### The strain along [010] under uniaxial stress at which Al2Ru (Fddd) reaches a given density

For Al2Ru (Fddd), which strain along [010] under uniaxial stress gives a density of 6.303 g/cm³, within 0.006 g/cm³? Each run is an mBEEF calculation in VASP 6.6.1. The set of possible settings is fixed. It consists of -1.5, -0.75, 0, +0.75 and +1.5 %.

A first calculation at 0 % yields 6.314 g/cm³. Because stretching a crystal usually lowers its density and the current value is too high, the next setting to try is +1.5 %. This yields 6.252 g/cm³. The results at 0 % and +1.5 % bracket the target. So +0.75 % is next. Result: 6.282 g/cm³. No setting reaches 6.303 g/cm³ within the tolerance. The two neighbouring settings 0 % and +0.75 % give results on either side of it. Of these, 0 % is closer, with 6.314 g/cm³. Drawing a straight line between the results gives roughly +0.26 %.

Below is every run from the text above, in the order of calculation.

| strain (%) | density (g/cm³) |
|---|---|
| 0 | 6.314 |
| 1.5 | 6.252 |
| 0.75 | 6.282 |